Screening of crystals that contain niobium for a specified volume per atom

To determine which of 10 crystals that contain niobium has a volume per atom of 18.208 Å³ (tolerance 0.200 Å³), successive PET-OMat-S calculations were performed in UPET, one candidate at a time.

The mean atomic mass of every candidate is known in advance and is given in the following table.

| candidate | mean atomic mass (u) |
|---|---|
| ZrHfNb2O8 (P2/m) | 48.63 |
| ZrHf2NbO8 (Amm2) | 55.76 |
| Nb5CN4 (I4/m) | 53.26 |
| NbGaC2 (P6_3mc) | 46.66 |
| Nb2CuRu (P4mm) | 87.61 |
| Zr2Nb2CrC5 (R-3m) | 48.03 |
| Ta2Nb2WGe5 (R-3m) | 109.47 |
| NbCr5C6 (Pmmm) | 35.41 |
| Ta2NbVO10 (Cm) | 47.55 |
| Ta2NbAsO10 (Pm) | 49.27 |

For crystals that contain niobium, previous calculations indicate that those with a higher mean atomic mass mostly also have a larger volume per atom, and the next candidate was chosen on this basis. The first candidate, Ta2NbVO10, gave a volume per atom of 13.645 Å³. Since the value was too low, Nb2CuRu was calculated next, its mean atomic mass of 87.61 u being higher. The result was 15.721 Å³. To raise the value, a candidate with a higher mean atomic mass was selected. Ta2Nb2WGe5, with 109.47 u, gave 18.108 Å³. As the value lies within the tolerance, this is the crystal sought, found after three runs.